**Adjusting biaxial strain in the plane normal to [111] to reach a target energy above the undeformed crystal for KTaO3 (cubic perovskite)**

The question is which biaxial strain in the plane normal to [111] brings the energy above the undeformed crystal of KTaO3 (cubic perovskite) to 18 meV/atom, within 1 meV/atom. It is answered by PBE calculations carried out with the unnamed plane-wave code. Runs are available at -2.5, -2, -1.5, -1 and -0.5 % and at no intermediate or further settings.

At -2 %, the first calculation gives 12 meV/atom.

Because the energy rises as the crystal is deformed further, a value that is too low indicates which side to search. The next setting was -2.5 %, and the result was 18 meV/atom. The result is within the tolerance, which ends the search. In total, two runs were needed.